Which of 13 crystals of space group P6_3mc has a density of 4.5 g/cm³, within 0.1 g/cm³, is determined by calculating the density of one candidate at a time with r2SCAN in the unnamed plane-wave code. For each candidate, the mean atomic mass is known in advance. The values are as follows.

| candidate | mean atomic mass (u) |
|---|---|
| CaHgSO | 72.2 |
| CdHClO | 41.2 |
| La7Ni3 | 114.8 |
| AlIn2N3 | 49.8 |
| La4MnS6O | 68.2 |
| Ga2InAs3 | 79.8 |
| NaHgP | 84.9 |
| La7Co3 | 114.9 |
| AlGaInN3 | 42.3 |
| LiScGe | 41.5 |
| ScAuC | 84.6 |
| CuSiSN | 34.4 |
| VSiC2 | 25.8 |

The selection relies on a trend seen in earlier results for crystals of space group P6_3mc: a higher mean atomic mass mostly accompanies a higher density.

The first candidate is CuSiSN, with a calculated density of 2.9 g/cm³. Since the value falls short of the target, the search moves to a higher mean atomic mass and takes La4MnS6O (68.2 u). Its result is 5.1 g/cm³. The last two results, taken on a straight line, reach the target at a mean atomic mass of approximately 59.0 u. The candidate closest to this value is AlIn2N3 (49.8 u), for which the result is 6.0 g/cm³. Against the rule of thumb, AlIn2N3 lies further from the target than the previous candidate. The mean atomic mass is therefore not the only factor, and the search goes on. As the result lies above the target, CdHClO is chosen next for its lower mean atomic mass of 41.2 u. It yields 4.5 g/cm³. The value is within the tolerance of the target, so this is the crystal that was looked for, and four runs were needed.